**Finding the biaxial strain in the (001) plane at which ZrTaNb2N4 (Pmm2) reaches a target density**

Our aim is to find the biaxial strain in the (001) plane at which ZrTaNb2N4 (Pmm2) has a density of 9.6 g/cm³, within 0.1 g/cm³. To this end we carry out a series of PBEsol calculations in VASP. We should keep in mind that runs are possible only at -1.2, 0, +1.2 and +2.4 %.

The search opens with a run at +1.2 %, which gives 9.8 g/cm³. So far the result is too high. Physics tells us that stretching a crystal usually lowers its density, and following that hint we move to +2.4 %, where the value comes out at 9.6 g/cm³. This meets the target of 9.6 g/cm³ within the tolerance, which brings the search to an end.